Looking among crystals that contain barium for one with the wanted Young's modulus

Which of these 12 crystals that contain barium has a Young's modulus of 35 GPa, within 7 GPa? To find out, I calculate the Young's modulus for one candidate at a time with SevenNet-0 in SevenNet.

We already have the formation energy of each candidate from earlier calculations. I have listed them here:

```
candidate               formation energy (eV/atom)
Ba3Ti2TaO9 (P-3m1)                          -3.100
BaSrAl8 (Cmmm)                              -0.252
Ba2RuSnO6 (P4/mmm)                          -1.988
BaTiSO2 (Pm)                                -2.600
Ba2SrTi3O9 (P-3m1)                          -3.141
Ba2Pd4BiAs3 (I4mm)                          -0.715
BaNaNb2O6 (P4/mmm)                          -2.631
Ba4CdO5 (I4/mmm)                            -2.221
BaAl2SnO6 (P4/mmm)                          -2.263
Ba2TaSnO6 (P4/mmm)                          -2.594
Ba4ZrHfNb2O12 (P4/mmm)                      -3.055
BaPbS2 (R-3m)                               -1.336
```

In earlier results for crystals that contain barium, the ones with a higher formation energy were mostly the ones whose Young's modulus was lower, and that guided the order of the search.

I started with BaTiSO2, which gave 73 GPa.

The result lies above the target. The next candidate was Ba4CdO5, with a higher formation energy of -2.221 eV/atom, and it gave 74 GPa.

With Ba4CdO5, the result went the wrong way, which shows that the formation energy doesn't decide everything. I continued the search. Since the result is above the target, I moved to a higher formation energy and took Ba2RuSnO6 (-1.988 eV/atom), which gave 177 GPa.

Here the rule of thumb failed: Ba2RuSnO6 moved the result away from the target. Other things besides the formation energy play a part, and the search went on. Since the result is above the target, I moved to a higher formation energy and took BaSrAl8 (-0.252 eV/atom), which gave 38 GPa.

That matches the target of 35 GPa within the tolerance, so this is the crystal I was looking for. It took four runs to find it.